To find where the volume per atom of AlN (wurtzite) equals 10.26 Å³ within 0.02 Å³, we vary the biaxial strain in the (11-20) plane and calculate each setting with PET-OMAD-S in UPET 0.3.1. We compute this quantity only at -2.25, -1.5, -0.75 and 0 %.

We start at 0 % and obtain 10.47 Å³. Because stretching a crystal usually gives it more volume and the present value is too high, we choose -0.75 % as the next setting. It gives 10.36 Å³.

Drawing a straight line through the two latest results places the target at about -1.43 %. At the nearest setting, -1.5 %, we find 10.26 Å³. This result lies within the tolerance, and the search ends.

The runs appear below in the sequence in which we performed them.

```
strain (%)  volume per atom (Å³)
0                          10.47
-0.75                      10.36
-1.5                       10.26
```